**Exercise: the maximum gap near the Fermi level of MgSiN2 (Pna2_1) as a function of the share of N replaced by Se**

The task in this exercise is to find the share of N replaced by Se that brings the maximum gap near the Fermi level of MgSiN2 (Pna2_1) to 1.90 eV, to within 0.10 eV, using r2SCAN+D4 as implemented in VASP 6.6.1. All geometries come from an earlier relaxation with HSE06. Calculations are available only at the following settings: 0, 3.12, 6.25 and 12.5 %.

To start, we try 0 %, which gives 4.80 eV. Here the first result is too high, and it came from an extreme setting. That leaves settings on one side only. Taking 6.25 % next, we obtain 2.60 eV. The last step helped but did not go far enough. At 12.5 % the result is 1.93 eV. This is within the tolerance, so the search ends.

Each run described so far appears in the following table, in order of execution.

```
share replaced (%)  max. gap near the Fermi level (eV)
0                                                 4.80
6.25                                              2.60
12.5                                              1.93
```